# Matching a set volume per atom for Sr2HfTiO6 (P4/mmm) by varying the pressure

This entry records a search for the pressure that brings the volume per atom of Sr2HfTiO6 (P4/mmm) to 12.531 Å³, with a tolerance of 0.040 Å³. Each run uses PET-MAD-S 1.6+D3(BJ) in UPET 0.3.1. Results can only be obtained for 0, 3, 6 and 12 GPa.

The initial calculation, at 0 GPa, returns 12.818 Å³. At this stage the result is too high. It is known that pressure lowers the volume per atom, so the search moved to 3 GPa, which gave 12.607 Å³.

The change was in the right direction but insufficient. At 12 GPa, further along, the result is 12.069 Å³. The target lies between the results at 3 GPa and 12 GPa, so the next run is at 6 GPa, between the two. It gives 12.413 Å³. The target of 12.531 Å³ falls between the results of two adjacent settings, 3 GPa and 6 GPa, and no available setting lies between these. Neither result is within the tolerance. The best available is 3 GPa, giving 12.607 Å³, and a straight-line estimate places the target near 4.2 GPa.

All runs described above are listed below in the order in which they were carried out.

| pressure (GPa) | volume per atom (Å³) |
|---|---|
| 0 | 12.818 |
| 3 | 12.607 |
| 12 | 12.069 |
| 6 | 12.413 |